The goal is a Young's modulus of 432 GPa, within 7 GPa, and the candidates are 12 crystals that contain niobium. Calculations with PET-MAD-S 1.6 in UPET 0.3.1 are done for one candidate at a time. Earlier calculations give the formation energy of each candidate, as listed below.

| candidate | structure | formation energy (eV/atom) |
|---|---|---|
| TiTaNbC3 | P3m1 | -0.86 |
| NbPtIrRu | P4mm | -0.20 |
| ScNbMo2 | P2/m | 0.08 |
| TiTa2NbN4 | R3m | -1.30 |
| TiNb2AlC2 | P6_3/mmc | -0.80 |
| Ta3NbAs4P4 | Cm | -0.63 |
| TaNbVCN2 | Amm2 | -0.92 |
| Ta2Nb2As3P | P1 | -0.79 |
| Nb2W3 | C2/m | -0.04 |
| TiNbSi4 | P2_1/m | -0.51 |
| HfNb5N6 | R32 | -1.45 |
| TaNb3WC5 | R3m | -0.53 |

Earlier results for crystals that contain niobium show that those with a higher formation energy mostly have a lower Young's modulus. This guides the choice of candidates.

First, TiTaNbC3 is calculated, giving 394 GPa. The result is below the target. We therefore move to a crystal with a lower formation energy, namely TaNbVCN2 (-0.92 eV/atom), which gives 373 GPa. Against expectation, TaNbVCN2 lies further from the target. The formation energy alone does not decide the outcome, so the search goes on. Since the value is too low, the next choice is TiTa2NbN4, with a lower formation energy of -1.30 eV/atom. The result is 270 GPa. The result for TiTa2NbN4 moved away from the target, against the rule of thumb, so the formation energy does not settle the matter on its own. The search continues. Since the value is too low, the next choice is HfNb5N6, with a lower formation energy of -1.45 eV/atom. The result is 432 GPa. That value is close enough to 432 GPa, so this crystal is the one sought, found after four runs.